### A computational search of crystals that contain germanium for a specified linear thermal expansion coefficient at 300 K

Which of 10 crystals that contain germanium has a linear thermal expansion coefficient at 300 K of 6.1 ×10⁻⁶/K, within 0.5 ×10⁻⁶/K? We calculate the linear thermal expansion coefficient at 300 K one candidate at a time with PBEsol in VASP.

Earlier calculations give the Debye temperature of each candidate:

| candidate | elastic Debye temperature (K) |
|---|---|
| Li2CuGe (F-43m) | 437.8 |
| Si3GeO8 (Pmmm) | 1020.0 |
| Si4GeC3 (P-43m) | 766.3 |
| Mo6SiGe (Pm-3) | 506.4 |
| Ca3GeN (Pm-3m) | 422.8 |
| SiGe (Pmma) | 450.3 |
| MgCdGe2O6 (R3) | 538.2 |
| Si7Ge (R3m) | 567.6 |
| SrGaGeH (P3m1) | 355.3 |
| TaSiGe (P4/nmm) | 449.9 |

Prior data on crystals that contain germanium link a higher Debye temperature with a smaller linear thermal expansion coefficient at 300 K in most cases. This relation directs the search.

1. For SrGaGeH, the first candidate, the linear thermal expansion coefficient at 300 K comes out as 14.6 ×10⁻⁶/K.
2. Too high: the next candidate needs a higher Debye temperature. Si7Ge, at 567.6 K, yields 3.0 ×10⁻⁶/K.
3. From a straight line through the latest two points, the target corresponds to a Debye temperature of about 510.9 K. We calculate Mo6SiGe (506.4 K), the closest match, and obtain 6.0 ×10⁻⁶/K.

With the target of 6.1 ×10⁻⁶/K met, this crystal is the one sought, found after three runs.